Finding a crystal with a chosen refractive index among crystals of two elements

Here we search 8 crystals of two elements for a refractive index of 1.50 within 0.03. We run PBE+D3 calculations in VASP 6.6.1, one candidate after the other.

For each candidate, the band gap is known from previous calculations. We list these values first.

```
candidate	structure	band gap (eV)
BaS	rock salt	2.199
MgF2	fluorite	6.285
AlN	rock salt	4.584
CdF2	fluorite	2.919
GaP	zinc blende	1.618
SrF2	fluorite	6.824
MgTe	wurtzite	2.536
CaF2	fluorite	7.194
```

For crystals of two elements, earlier results give a useful rule: the band gap and the refractive index mostly move in opposite directions, so a larger band gap points to a lower refractive index. We let this guide the search.

1. For BaS, our first candidate, the calculation gives 2.19.
2. To bring the result down, we pick a crystal with a larger band gap, namely AlN at 4.584 eV. The calculation gives 2.26.
3. This is a reminder that band gap is only a guide. The result for AlN went the wrong way, and the search goes on. To bring the result down, we pick a crystal with a larger band gap, namely CaF2 at 7.194 eV. The calculation gives 1.50.

This result agrees with 1.50 within the tolerance, and the search ends with this crystal after three runs.